**Identifying a crystal with a set net spin moment per atom among films with (001) faces**

Which of 9 films with (001) faces has a net spin moment per atom of 1.5 μB, within 0.1 μB? We calculate net spin moment per atom for one candidate at a time, at the PBEsol level with the unnamed plane-wave code.

For each candidate, the density of states near the Fermi level from earlier calculations is shown below.

| candidate | crystal structure | film | DOS within 0.2 eV of the Fermi level (states/eV per atom) |
|---|---|---|---|
| Ni2Pt(001) | – | 12 Å, Ni at the surface | 1.65 |
| Co2Cu(001) | P2/m | 18.2 Å | 1.08 |
| Fe2As(001) | P4/nmm | 17.3 Å | 0.89 |
| CoS2(001) | Pa-3 | 8.1 Å | 0.48 |
| Fe2MoB4(001) | Immm | 12.5 Å | 0.51 |
| CoRuSi2(001) | P2_1 | 13.7 Å | 0.52 |
| HfVO4(001) | P2_1/c | 15.3 Å | 0.40 |
| Co3B(001) | Pnma | 10.9 Å | 1.05 |
| FeCo4Ru(001) | – | 8 Å, Ru at the surface | 1.14 |

Earlier results for films with (001) faces indicate that those with a higher density of states near the Fermi level mostly have a larger net spin moment per atom, which is used to guide the search.

We begin with Co2Cu(001), obtaining 1.1 μB.

Since the value is too low, FeCo4Ru(001) is tried next, having a higher density of states near the Fermi level of 1.14 states/eV per atom. It yields 1.5 μB.

The result matches the target of 1.5 μB, so this crystal is the one sought.